For BPO4 (I-4), we are looking for the biaxial strain in the (001) plane that gives a band gap of 7.409 eV within 0.004 eV. Each run is a PBE calculation in ABINIT. Runs are only possible at -3, -2, -1 and 0 %.

At 0 %, the starting point, the result is 7.328 eV. A value that is too low from the very end of the range narrows things down to one side. Our next run therefore used -1 %, and it returned 7.356 eV. A linear estimate from the last two runs points to about -2.9 %. The nearest available setting is -3 %, and it gives 7.409 eV. With that inside the tolerance, we can stop. The search used three runs altogether.